## Screening crystals of three elements for a target minimum direct gap

To find which of 12 crystals of three elements has a minimum direct gap of 2.87 eV within 0.20 eV, I calculated the minimum direct gap for one candidate at a time with HSE06 in VASP 6.6.1. Before these calculations, the structures had been relaxed with a different method, PBE. Here are the candidates with their mean atomic mass, which is known beforehand.

| candidate | structure | mean atomic mass (u) |
|---|---|---|
| AlGa3S6 | Cm | 42.9 |
| BaGeF6 | R-3m | 40.5 |
| BaZrO3 | cubic perovskite | 55.3 |
| Zn6TeSe5 | P3m1 | 76.2 |
| BaSbCl | Cc | 98.2 |
| ZrPbS3 | Pnma | 78.9 |
| Cs2CdF4 | I4/mmm | 64.9 |
| SiGeO4 | P2_1/c | 27.5 |
| HfGeO4 | P-4m2 | 52.5 |
| K3GaTe3 | P2_1/c | 81.4 |
| RbAgO | I4/mmm | 69.8 |
| Rb5NaSe3 | P-62m | 76.4 |

For crystals of three elements, previous results suggest that the mean atomic mass and the minimum direct gap tend to move in opposite directions. So a candidate with a higher mean atomic mass is likely to have a smaller minimum direct gap.

The calculation for BaSbCl, the first candidate, gives 1.09 eV. That is too low, so the next candidate should have a lower mean atomic mass: K3GaTe3, with 81.4 u. It gives 2.55 eV. A linear estimate from the last two results suggests a mean atomic mass of about 77.7 u. Among those left, ZrPbS3 is closest with 78.9 u. Its result is 2.16 eV. With ZrPbS3 the value went the wrong way, which shows that the mean atomic mass is not the only factor. We are below the target, so I chose Zn6TeSe5, which has a lower mean atomic mass (76.2 u). The calculation gives 1.37 eV. Contrary to the rule of thumb, Zn6TeSe5 ends up further from the target, so other things besides the mean atomic mass matter. We are below the target, so I chose Cs2CdF4, which has a lower mean atomic mass (64.9 u). The calculation gives 6.74 eV. The linear estimate through the last two runs is a mean atomic mass near 73.0 u. The best match left is RbAgO, with 69.8 u, giving 2.78 eV. So this crystal is the one, found after six runs.